We are looking among 11 crystals that contain arsenic for one with a mean nearest-neighbour distance of 2.6720 Å, to within 0.0100 Å. Each candidate is calculated separately with MACE-MPA-0 in MACE 0.3.16.

The candidates and their known mean atomic mass are listed in the table below.

| candidate | structure | mean atomic mass (u) |
|---|---|---|
| Ga2In4SbAs2P3 | Cm | 80 |
| Al5B2As5P2 | R3m | 42 |
| Al2Ga2AsP3 | Cm | 45 |
| Al3InAsP3 | Amm2 | 45 |
| Hg2AsCl | P3m1 | 128 |
| Ag6AsPO6 | R3 | 61 |
| Sc2ZrAs2SeS | Pmmm | 63 |
| AlGa2In3As6 | Cm | 80 |
| In4BAsP4 | Imm2 | 67 |
| Mn2Rh2SbAs3 | Pm | 83 |
| In5As4P | I-4m2 | 90 |

Among crystals that contain arsenic, a higher mean atomic mass mostly goes with a larger mean nearest-neighbour distance, according to earlier results. This tells us where to look first.

For In4BAsP4, the first candidate, the mean nearest-neighbour distance is 2.4593 Å.

The result is below the target. We move to a higher mean atomic mass and pick In5As4P (90 u), which gives 2.6555 Å.

Too low. The next candidate is Hg2AsCl, with a higher mean atomic mass of 128 u, and it gives 2.6704 Å.

That is within the tolerance, so this is the crystal we were looking for.